Runs at different values of the strain along [010] under uniaxial stress were performed with PBEsol in VASP 6.6.1 in order to bring the uniaxial stress of ZrTi2N3 (P2/m) to 5.06 GPa, within 1.00 GPa. Only the settings -2.4, -1.2, +1.2 and +2.4 % could be sampled in the runs.

The initial run is performed at -1.2 % and gives -5.00 GPa.

Because more stretching needs more tensile stress, and the current value is too low, the search was moved to +2.4 %. There, 9.06 GPa was obtained.

Assuming a linear dependence between the last two points, the target would be reached at about +1.4 %. At +1.2 %, the nearest setting available, 4.68 GPa is obtained.

This is within the tolerance of the target, 5.06 GPa, and the search was ended after three runs.